Using PBEsol in VASP 6.6.1, we calculate the volume per atom of one candidate after another from 10 crystals that contain indium until one comes within 0.60 Å³ of 23.56 Å³.

The table below gives the mean atomic mass of each candidate, which is known in advance.

```
candidate    structure  mean atomic mass (u)
LaInPt4          F-43m                   172
AlIn7N8           P3m1                    59
Sr2NbInO6        Fm-3m                    48
InP4                P1                    48
InSb3        ReO3 type                   120
GaIn3N4          I-43m                    59
MgIn2N2           R-3m                    56
In5AgSe8         P-42m                    94
LaIn         CsCl type                   127
InF        zinc blende                    67
```

Within crystals that contain indium, earlier calculations suggest that a higher mean atomic mass usually comes with a larger volume per atom. That tendency guides which candidate is tried next.

1. First, LaIn is calculated, giving 29.53 Å³.
2. As the result lies above the target, the next choice is In5AgSe8, with a lower mean atomic mass of 94 u. It gives 27.85 Å³.
3. The result is above the target. We therefore move to a lower mean atomic mass and take InF (67 u), which gives 23.28 Å³.

This crystal is therefore the one we were looking for, and no further candidates need checking.